We look for the biaxial strain in the (0001) plane that gives Si3Ge2C (P3m1) a mean nearest-neighbour distance of 2.1627 Å, to within 0.0010 Å. Each run is a PBEsol calculation in VASP 6.6.1. For this search, the available settings are 0, +1, +2 and +3 %. Values in between cannot be calculated.

First try: +1 %. This gives 2.1545 Å.

Our value is too low. Because stretching a crystal usually moves its atoms apart, the search moves toward +3 %. That run gives 2.1723 Å.

By a straight line through the last two points, the target lies at about +1.9 %. The run at +2 %, the nearest setting, gives 2.1632 Å.

This is close enough to 2.1627 Å. The answer is +2 %, with 2.1632 Å, after three runs.

All runs so far appear in the next table. They are given in the order in which they were made.

```
strain (%),mean nearest-neighbour distance (Å)
1,2.1545
3,2.1723
2,2.1632
```